A screen of crystals that contain magnesium for a chosen Fermi velocity

Calculations with PBE in VASP, performed for one candidate at a time, were used to find which of 11 crystals that contain magnesium has a Fermi velocity of 10.739 ×10⁵ m/s, within 0.300 ×10⁵ m/s. Below, the candidates are listed together with their mean nearest-neighbour distance, taken from earlier calculations.

| candidate | structure | mean nearest-neighbour distance (Å) |
|---|---|---|
| LiMg2Zn | Heusler | 2.87 |
| MgCuS2 | P-4m2 | 2.34 |
| MgGeP2 | P3m1 | 2.36 |
| MgHg | R-3m | 2.98 |
| MgCuPI | P4/mmm | 2.74 |
| MgSiAs2 | P3m1 | 2.41 |
| MgZnTe2 | R-3m | 2.92 |
| MgSi2 | CdI2 type | 2.54 |
| BaSrMg2 | Cm | 3.44 |
| MgCd2Ag | Heusler | 2.97 |
| MgTa2Au | Pmmm | 2.81 |

In earlier results for crystals that contain magnesium, those with a larger mean nearest-neighbour distance were mostly found to have a higher Fermi velocity, and the candidates were selected accordingly.

1. With MgSiAs2 as the first candidate, the Fermi velocity is 2.651 ×10⁵ m/s.
2. Being too low, the value calls for a larger mean nearest-neighbour distance. For MgHg, with 2.98 Å, the result is 10.847 ×10⁵ m/s.

No other candidates were needed, because this crystal meets the target of 10.739 ×10⁵ m/s within the tolerance.